At what biaxial strain in the (0001) plane does the mean nearest-neighbour distance of ZnSiN2 (R3m) reach 1.7613 Å, within 0.0008 Å? Calculations with PET-MAD-S 1.6 in UPET 0.3.1 answer the question. The calculations could be run only at -2.4, -1.6, -0.8 and 0 %.

The first run, at 0 %, gives 1.7762 Å. So far the value is too high. Physics tells us that stretching a crystal usually moves its atoms apart. That points the search toward -0.8 %. The run there gives 1.7710 Å. Drawing a straight line through the last two results points to about -2.29 %. The closest setting we can use is -2.4 %. It gives 1.7609 Å. This result is close enough to the target of 1.7613 Å. The search is over after three runs.

The table below lists every run described above, in the order in which it was made.

```
strain (%)  mean nearest-neighbour distance (Å)
0                                        1.7762
-0.8                                     1.7710
-2.4                                     1.7609
```